# Finding a target formation energy among crystals that contain tungsten

We have 15 crystals that contain tungsten. We want one whose formation energy is −0.6712 eV/atom, give or take 0.0200 eV/atom. The formation energy comes from r2SCAN+D3(BJ) calculations in VASP 6.6.1, one crystal after another.

Each candidate's volume per atom has been calculated before. The values are listed below.

```
candidate,structure,volume per atom (Å³)
HfWSeS3,P3m1,20.47
NbWMo2S8,Pmm2,18.18
W4Se7S,P3m1,20.20
TaWTe2S2,P-6m2,22.16
NbWSe3S,P3m1,20.59
TiWSe3S,P3m1,20.51
W2SeS3,Pmn2_1,18.62
Nb2W2Se7S,Pm,20.95
NbW2MoS8,Pmm2,18.19
V2ReWS8,Pmm2,17.26
Nb2W2Se3S5,Pm,19.73
TaW2MoS8,P3m1,18.28
TaNbW2S8,Cm,18.68
TaWSn2S8,Pmm2,21.33
W4TeSe6S,Cm,20.84
```

Earlier results for crystals that contain tungsten give a useful rule. A larger volume per atom mostly comes with a higher formation energy. So the volume per atom guides the choice.

We start with NbW2MoS8. The result is −1.0637 eV/atom. Since the result is too low, we choose a crystal with a larger volume per atom. This is Nb2W2Se7S, at 20.95 Å³. Its result is −0.8193 eV/atom. This is too low. So the next crystal should have a larger volume per atom. We take TaWTe2S2, with volume per atom 22.16 Å³. It gives −0.6587 eV/atom. This is the crystal we wanted. It took three runs.